The target is a maximum zone-centre phonon frequency without LO shift of 686.7 cm⁻¹, with a tolerance of 20.0 cm⁻¹. We compute candidates from 13 crystals that contain nitrogen one after the other, using PBEsol in the unnamed plane-wave code.

For each candidate, the mean nearest-neighbour distance is known from earlier calculations. The table lists these values.

```
candidate  structure  mean nearest-neighbour distance (Å)
HfSi4GeN8         Pm                               1.7613
ZrTiMoN3        Imm2                               2.1297
CaCuN       P6_3/mmc                               2.2699
Al6AsPN4        P3m1                               1.9933
ScIn5N6         P3m1                               2.1374
Nb5C2N3        P-6m2                               2.2195
Sc3AlInN5         Cm                               2.1558
Th2SeN2       I4/mmm                               2.5324
Sc4BN5          C2/m                               2.0649
ScVN2           R-3m                               2.0970
TiSiN2O           Cc                               1.7095
La2SeNF         C2/m                               2.5150
WMoN2          P-3m1                               2.1634
```

Among crystals that contain nitrogen, a larger mean nearest-neighbour distance has mostly gone together with a lower maximum zone-centre phonon frequency without LO shift in earlier results, and the search makes use of this.

For WMoN2, the first candidate, we obtain a maximum zone-centre phonon frequency without LO shift of 630.6 cm⁻¹. Too low. Next comes ScVN2, with a smaller mean nearest-neighbour distance of 2.0970 Å. We obtain 651.9 cm⁻¹. A straight line through the last two results puts the target at a mean nearest-neighbour distance of about 1.9885 Å. Among the remaining candidates Al6AsPN4 comes nearest (1.9933 Å), and it gives 763.9 cm⁻¹. A straight line through the two latest results points to a mean nearest-neighbour distance near 2.0648 Å. Of the candidates left, Sc4BN5 (2.0649 Å) fits best. It gives 678.0 cm⁻¹. With its value inside the tolerance around the target of 686.7 cm⁻¹, this crystal completes the search after four runs.